Calculations with PET-OMat-S, performed in UPET 0.3.1 for one candidate at a time, are used to find which of 11 crystals that contain tantalum has a mean nearest-neighbour distance of 2.207 Å to within 0.030 Å. The following table gives the known mean atomic mass for every candidate.

| candidate | structure | mean atomic mass (u) |
|---|---|---|
| Ta2WMoP4 | Pm | 96 |
| Ba2TaBiS6 | Fm-3m | 86 |
| TaPd | P4/nmm | 144 |
| Ta2NbN3 | Imm2 | 83 |
| TaSi4C5 | R3m | 35 |
| HfTa2V2C5 | Immm | 70 |
| RbTaO3 | cubic perovskite | 63 |
| TaNb2N3 | I4/mmm | 68 |
| TaWMoP3 | P3m1 | 92 |
| TaPO5 | C2/c | 42 |
| TaNb3N4 | Pm | 64 |

Among crystals that contain tantalum, a higher mean atomic mass has in earlier results mostly gone with a larger mean nearest-neighbour distance, and the selection is guided accordingly.

Starting with Ta2WMoP4, one obtains a mean nearest-neighbour distance of 2.493 Å. As the result exceeds the target, the next candidate should have a lower mean atomic mass. HfTa2V2C5, at 70 u, is chosen and yields 2.150 Å. Since the result is too low, the search moves to a higher mean atomic mass. The candidate Ba2TaBiS6, whose mean atomic mass is 86 u, gives 2.701 Å. Since the result is too high, the search moves to a lower mean atomic mass. The candidate Ta2NbN3, whose mean atomic mass is 83 u, gives 2.230 Å. Accordingly, this is the crystal sought, and the search is concluded.